The band gap of crystals that contain silver: locating a target value

Calculations with HSE06 in the unnamed code are used to search 14 crystals that contain silver for one with a band gap of 1.97 eV, within 0.10 eV. Only one candidate is calculated at a time. Before the values were computed, the structures were relaxed with r2SCAN. For all candidates, the mean atomic mass is known in advance. The values are as follows.

```
candidate    structure  mean atomic mass (u)
YAgO2         P6_3/mmc                 57.19
AlAg7            Fm-3m                 97.76
GaIn2Ag3S6        C2/m                 67.94
ZnCuAgSnSe4        I-4                 83.92
InAg2Au         P4/mmm                131.88
Mg2AlAgSe4       I-42m                 62.42
Cu2Ag3          P4/nmm                 90.14
In4AgAu         P4/mmm                127.35
CuAg7            Fm-3m                102.33
ScAl2Ag3O6        C2/m                 43.21
CuAgHgSnSe4        I-4                100.83
AgPO3            Fd-3m                 37.37
Ag3PS4           I-42m                 60.35
GaAgTe2           P3m1                108.20
```

Among crystals that contain silver, a higher mean atomic mass has mostly been found to go with a smaller band gap. The choice of candidates is guided accordingly. The first candidate is CuAgHgSnSe4, and its band gap is found to be 0.25 eV. The value lies below the target. A candidate with a lower mean atomic mass is therefore needed, and Mg2AlAgSe4, with 62.42 u, is calculated, giving 2.86 eV. A straight line through the last two results puts the target at a mean atomic mass of about 75.52 u. Of the remaining candidates, GaIn2Ag3S6 comes nearest (67.94 u), and it gives 1.93 eV. This crystal is therefore the one sought, and the search is ended.